The question is at which biaxial strain in the (001) plane the density of states near the Fermi level of NiPtRu2 (P4mm) reaches 1.16 states/eV per atom, within 0.01 states/eV per atom. I answered it with PBEsol calculations in SIESTA. Only the following settings are available for the runs: -2.4, -1.2, 0, +1.2 and +2.4 %.

The first run, at −1.2 %, gives 1.14 states/eV per atom.

Too low, but a single run doesn't show the trend. A second run at 0 % gives 1.19 states/eV per atom. So the search finishes without a setting that works. The target 1.16 states/eV per atom lies between the values for the adjacent settings −1.2 % and 0 %, and neither is within tolerance. −1.2 % is the nearer of the two at 1.14 states/eV per atom. Drawing a straight line between them gives an estimate of about −0.7 %.